Using PBEsol in VASP 6.6.1, we search for the pressure at which the onset of strong absorption of CaAg2S2 (P-3m1) equals 2.969 eV to within 0.010 eV. Here the choice is limited: a run can be performed at 0, 5, 10 and 20 GPa, and at no other setting.

Our first run is made at 0 GPa and returns 2.708 eV.

The first run was made at one end of the range of settings, and its value came out too low. Only settings on one side of it are left to try, so we turn next to 5 GPa, which gives 2.816 eV.

Fitting a straight line to the last two points, we expect the target at about 12.1 GPa, so the next run is at 10 GPa, the nearest available setting. It yields 2.889 eV.

If we draw a straight line through the last two results, it meets the target at roughly 15.5 GPa. We therefore run at 20 GPa, the closest setting available, and obtain 2.965 eV.

This meets the target of 2.969 eV within the tolerance, which brings the search to an end.